# Selecting one of the crystals of space group I-42m by its band gap

To find which of 9 crystals of space group I-42m has a band gap of 0.6 eV within 0.1 eV, I calculated the candidates one by one with optB88-vdW in VASP 6.6.1. Prior to these calculations, the crystal structures were relaxed with PBEsol. The following table lists the mean atomic mass of each candidate, which was known before the search.

```
candidate   mean atomic mass (u)
In4Sn3Pb                   127.8
Zn2InCuSe4                  78.1
NbCu3S4                     51.5
BaCaTi2O6                   36.9
Cu3SbS4                     55.1
In4SnPb3                   149.9
AlGaAg2S4                   55.1
TaCu3S4                     62.5
Zn2InAgSe4                  83.7
```

In earlier results for crystals of space group I-42m, the ones whose mean atomic mass is higher mostly have a band gap that is smaller. This trend, which I apply only within crystals of space group I-42m, guided the choice.

For the first candidate, AlGaAg2S4, the calculation gives 1.0 eV.

The value is above the target. Moving to a higher mean atomic mass, I calculated Zn2InCuSe4, whose mean atomic mass is 78.1 u, and found 0.3 eV.

The last two results, joined by a straight line, point to a mean atomic mass of about 68.2 u. Among those left, TaCu3S4 is closest, at 62.5 u. It yields 0.6 eV.

The search therefore ends here, with this crystal as the one sought.